The aim was to identify, among 8 crystals with the cubic perovskite structure that contain chlorine, a crystal whose density is 2.946 g/cm³ to within 0.100 g/cm³, with each candidate calculated in turn by r2SCAN in VASP 6.6.1.

For every candidate, the mean atomic mass was available beforehand and is given below.

```
candidate	mean atomic mass (u)
NaCdCl3	48
CsPbCl3	89
ZnTlCl3	75
KSrCl3	47
RbZnCl3	51
HfPdCl3	78
TlSnCl3	86
NaZnCl3	39
```

For crystals with the cubic perovskite structure that contain chlorine, earlier results indicate that the density is mostly higher where the mean atomic mass is higher. We use this to guide the choice. A first calculation for KSrCl3 gives 2.162 g/cm³. Being too low, this led us to a candidate with a higher mean atomic mass, namely RbZnCl3 (51 u), for which the calculation gives 3.547 g/cm³. On a linear estimate, the target should be met at a mean atomic mass near 49 u. NaCdCl3, with a mean atomic mass of 48 u, is the nearest of the remaining crystals and gives 2.909 g/cm³. The search therefore ends with this crystal, which is the one that was sought.